## Finding the strain along [100] under uniaxial stress that gives CeAlGe (I4_1md) a chosen density of states near the Fermi level

We seek the strain along [100] under uniaxial stress at which CeAlGe (I4_1md) has a density of states near the Fermi level of 2.15 states/eV per atom, to within 0.01 states/eV per atom. The answer comes from PBEsol calculations run in VASP 6.6.1. No settings other than -3, -1.5, 0, +1.5 and +3 % can be run.

A first run at 0 % gives 2.12 states/eV per atom. This value is too low. One run does not show which way to move, so a second run is made at +3 %. It gives 2.18 states/eV per atom. A straight line through the last two runs reaches the target at about +1.5 %. The nearest available setting is +1.5 %, which gives 2.15 states/eV per atom. With this value the target is reached within the tolerance. The search is complete.